Target: a formation energy of 0.702 eV/atom, give or take 0.080 eV/atom. Candidates: 12 crystals that contain molybdenum. Method: PBE in the unnamed plane-wave code, one crystal per run. Each candidate with its mean atomic mass, which we already have:

```
candidate         mean atomic mass (u)
Ta3Mo2C5 (Immm)                  79.48
WMo3N4 (Fmm2)                    65.96
W2MoS9 (Cmmm)                    62.68
TiMoN2 (P3m1)                    42.96
CoMoSi4 (P4/mmm)                 44.54
MoPb2 (P6_222)                  170.12
NbMo2CN2 (P3m1)                  54.14
TaWMo2 (Cmm2)                   139.17
WMoSe6 (P4mm)                    94.20
TiMn2MoO6 (R3)                   34.97
HfMoC2 (P-3m1)                   74.62
MnMoO4 (P2/c)                    35.81
```

Earlier results on crystals that contain molybdenum link the two properties. Where the mean atomic mass is higher, the formation energy is mostly higher as well, and this guides which candidate to try.

We start with WMoSe6, which gives 0.106 eV/atom.

Too low, so we go to a higher mean atomic mass: TaWMo2 (139.17 u), which gives -0.064 eV/atom.

TaWMo2 went the wrong way, against the rule of thumb. The mean atomic mass does not decide everything. We continue. Since that is too low, we pick a crystal with a higher mean atomic mass, namely MoPb2 at 170.12 u. It gives 0.724 eV/atom.

This is the crystal that was sought, with a value matching 0.702 eV/atom.